At what biaxial strain in the (001) plane does the density of ZnCu2GeSe4 (I-42m) come to 5.428 g/cm³, within a tolerance of 0.008 g/cm³? Calculations with MACE-MPA-0 in MACE 0.3.16 are used to find out. For this question the available runs cover -2, -1, 0, +1 and +2 % only.

The opening run is made at +1 % and comes out at 5.298 g/cm³. The value so far is too low, and since stretching a crystal usually lowers its density, the next setting to try is 0 %, which gives 5.337 g/cm³.

A linear estimate from the last two results puts the target near -2.3 %, so the next run is at -2 %, the closest setting available, and gives 5.423 g/cm³. This result lies within the tolerance, and the search ends.